## Screening films that contain molybdenum for a given surface energy

Aim: among 9 films that contain molybdenum, find one with a surface energy of 2.3 J/m² (tolerance 0.1 J/m²). Each candidate is calculated in turn with PBE, using Quantum ESPRESSO 7.5. Table of mean nearest-neighbour distances for the candidates, taken from earlier calculations:

```
candidate       crystal structure    film  mean nearest-neighbour distance (Å)
PtMo(100)                    Pmma   9.0 Å                                2.673
Ba2ZnMoO6(110)              Fm-3m   5.8 Å                                2.069
TiCu2Mo(100)               Pmn2_1   4.4 Å                                2.442
WMo3(110)                  P4/mmm   4.5 Å                                2.575
MoSi3C4(11-20)               P3m1   6.2 Å                                1.837
MoP2(100)                    C2/m  11.2 Å                                2.414
HfMoP2(010)                  Imm2   6.8 Å                                2.505
Zr3MoN4(11-20)              P-6m2   6.2 Å                                2.119
W5Mo(010)                    Cmmm   4.5 Å                                2.602
```

For films that contain molybdenum, a larger mean nearest-neighbour distance has mostly gone with a higher surface energy in earlier results. This guides the choice here.

The first crystal calculated is TiCu2Mo(100), giving 1.6 J/m². The value is too low, so the next pick has a larger mean nearest-neighbour distance. PtMo(100), with 2.673 Å, gives 2.3 J/m². This crystal meets the target of 2.3 J/m². Search ended after two runs.